Target: a bulk modulus of 291.4 GPa for Mo (bcc), within 2.0 GPa. Setting varied: pressure. Method: PBEsol in Quantum ESPRESSO. Values are available at 0, 2.5, 5 and 7.5 GPa. Other settings have no entries.

At 0 GPa, the first run gives 282.1 GPa. At the end setting of the first run, the value was too low. So the search can only move one way. 5 GPa comes next, with a result of 302.4 GPa. Drawing a straight line through the last two results puts the target near 2.3 GPa. The closest setting we can use is 2.5 GPa. The result is 292.2 GPa. This matches the target of 291.4 GPa within the tolerance. The search stops after three runs.